This search identifies, among 8 films that contain gallium, a crystal whose band gap equals 1.24 eV within 0.05 eV, calculating one candidate at a time (PBEsol, GPAW). From earlier calculations, the candidates have the following mean nearest-neighbour distances:

```
candidate          crystal structure    film  mean nearest-neighbour distance (Å)
GaCuTe2(110)                   I-42d   4.2 Å                                 2.53
Al2GaInTe3Se(010)               Immm  11.7 Å                                 2.80
Zr3Ga2(100)                   P4/mbm  10.9 Å                                 2.71
GaAuTeSe(11-20)                  R3m   4.3 Å                                 2.49
Al4Ga(001)                      C2/m  12.1 Å                                 2.74
Ga2InAs3(11-20)                 P3m1   8.2 Å                                 2.48
Ga3Sb2As(100)                   Imm2   4.2 Å                                 2.49
SrAlGa(11-20)                  P-6m2  10.9 Å                                 2.83
```

Earlier results show that films that contain gallium with a larger mean nearest-neighbour distance mostly have a smaller band gap. The selection follows this trend. The calculation begins with Al2GaInTe3Se(010) and yields 0.00 eV. Too low. A smaller mean nearest-neighbour distance is needed, so GaCuTe2(110) (mean nearest-neighbour distance 2.53 Å) is calculated, giving 1.23 eV. With this result, the crystal matching 1.24 eV is found.